## Searching among crystals of space group P3m1 for a target Debye temperature

Task: among 11 crystals of space group P3m1, find one with a Debye temperature of 494.30 K to within 20.00 K. Candidates are calculated one after another with PET-MAD-S 1.6 in UPET 0.3.1. Earlier calculations give the volume per atom for all candidates, collected in this table.

```
candidate      volume per atom (Å³)
Ge8Sn4Te8SeS3                 27.65
Cd4TeSeS2                     28.45
YZnAgP2                       19.38
Mg6Se5S                       25.74
Zn3CdTe2Se2                   27.12
Cd2HgTe2S                     31.91
Si3Ge2Sn                      23.19
Ge3C                          17.04
Al5BP2N4                      12.09
CdHg2S3                       25.88
B8Sb3As2P3                    14.56
```

The choice is guided by earlier results for crystals of space group P3m1, where a larger volume per atom mostly came with a lower Debye temperature. First candidate: Cd2HgTe2S, with a Debye temperature of 156.36 K. Below target. Next is YZnAgP2, with a smaller volume per atom (19.38 Å³). Result: 222.17 K. Too low, so we chose Al5BP2N4, with a smaller volume per atom of 12.09 Å³. It gives 802.24 K. From a straight line through the last two results, we'd want a volume per atom near 15.96 Å³. Ge3C comes nearest (17.04 Å³) and gives 417.73 K. A straight line through the last two results puts the target at a volume per atom of about 16.05 Å³. Of those left, B8Sb3As2P3 (14.56 Å³) is closest, and it gives 629.26 K. Wrapping up the search here. None of the candidates we haven't tried has a volume per atom between 14.56 Å³ and 17.04 Å³, which is where the results so far and the guiding rule say the wanted crystal should be. Ge3C came closest with 417.73 K.